**Finding the pressure that gives CsCl (CsCl type) a chosen change in volume per atom**

We ask at which pressure the change in volume per atom of CsCl (CsCl type) reaches -4.592 %, within 0.300 %, and answer with PBEsol calculations in VASP. We restrict the search to 0.5, 1, 1.5 and 2 GPa, since these are the only settings at which a run is possible.

At 2 GPa, our first run yields -8.210 %. Our first choice is the setting at one end of the range, and the result is too low. Only one side is left to search. We continue with 1 GPa, which gives -4.643 %. The result matches -4.592 % within the tolerance, which ends the search.